Screening crystals that contain oxygen for one particular transverse speed of sound

Which of 16 crystals that contain oxygen has a transverse speed of sound of 6.0 km/s, within 0.1 km/s? The transverse speed of sound is calculated with PBEsol in VASP, one candidate at a time. The following table lists the known mean atomic mass of each candidate:

| candidate | structure | mean atomic mass (u) |
|---|---|---|
| MgO | rock salt | 20.2 |
| Ta2NbSbO10 | Pm | 52.6 |
| SiGeSb2O | Cc | 72.0 |
| Mg3NiO4 | Pm-3m | 24.5 |
| ScSbO4 | I-4 | 38.5 |
| HfSnO4 | Pmn2_1 | 60.2 |
| ZrHfN2O | I4mm | 62.7 |
| ScIn3O6 | R3 | 48.5 |
| Sr2ZrSnO6 | P4/mmm | 48.1 |
| Ba6GeO8 | Fm-3m | 68.3 |
| Mg6CdO7 | I4/mmm | 26.4 |
| Si2GeSnO8 | Immm | 31.3 |
| BaTaSbO6 | F-43m | 59.6 |
| MgZnO2 | P4/nmm | 30.4 |
| ScTaSi2O8 | I-4m2 | 34.2 |
| KNbO3 | cubic perovskite | 36.0 |

Earlier results for crystals that contain oxygen show a pattern. Those with a higher mean atomic mass mostly have a lower transverse speed of sound. That helps steer the search.

1. First up is ScSbO4, with a result of 1.5 km/s.
2. That is too low, so the next candidate should have a lower mean atomic mass. The choice is MgO, whose mean atomic mass is 20.2 u. It gives 6.0 km/s.

This crystal matches 6.0 km/s closely enough. The search is over.